### Finding the strain along [11-20] under uniaxial stress that gives AlInCdO4 (R3m) a chosen volume per atom

For AlInCdO4 (R3m) I look for the strain along [11-20] under uniaxial stress at which the volume per atom comes to 12.456 Å³, within 0.008 Å³, using SevenNet-0+D3(BJ) calculations in SevenNet 0.13.0. Runs are possible at -2, -1, 0, +1 and +2 %, and at no other settings.

I begin at -2 %, which gives 12.410 Å³.

So far the result is too low, and I know that stretching a crystal usually gives it more volume. That points me to 0 %. It gives 12.490 Å³.

The linear estimate from the last two runs is about -0.9 %. The nearest setting I can use is -1 %, and there I obtain 12.451 Å³.

That meets the target 12.456 Å³ within the tolerance, and I stop.